**Finding the pressure at which HfPtTe2Se2 (P2/m) reaches a set mean nearest-neighbour distance**

I search for the pressure that gives HfPtTe2Se2 (P2/m) a mean nearest-neighbour distance of 2.617 Å (tolerance 0.001 Å), calculating with r2SCAN+D3(BJ) in the unnamed code. My calculations are restricted to 0, 1, 2 and 4 GPa, so the answer has to come from those runs.

Starting point: 0 GPa, giving 2.632 Å.
The last result is too high, and pressure usually brings the atoms closer together. I therefore chose 1 GPa as the next setting. Result: 2.628 Å.
A straight line through the last two runs reaches the target at about 3.8 GPa. The nearest available setting is 4 GPa, which gives 2.617 Å.
Close enough to 2.617 Å. I stop the search after three runs.